Finding a crystal with the wanted formation energy among crystals of space group P6/mmm

Using TPSS in VASP 6.6.1, we go through 10 crystals of space group P6/mmm one at a time, looking for a formation energy of -0.64 eV/atom within 0.03 eV/atom.

Here is the mean nearest-neighbour distance for each candidate, taken from earlier calculations.

```
candidate,mean nearest-neighbour distance (Å)
BaSi2,2.74
In2Ni3Au,2.59
RhPb,2.80
PtPb,2.90
BaAs2,2.96
LaGa2,2.76
BaSb2,3.26
BaAu2,3.04
CaGa2,2.74
BaC2,2.14
```

The choice is guided by earlier results for crystals of space group P6/mmm, in which those with a larger mean nearest-neighbour distance mostly have a lower formation energy.

We begin with BaC2, which gives 1.13 eV/atom.

The value is too high. Going to a larger mean nearest-neighbour distance, the next candidate is BaAu2 at 3.04 Å, giving -0.65 eV/atom.

This crystal meets the target, and we stop after two runs.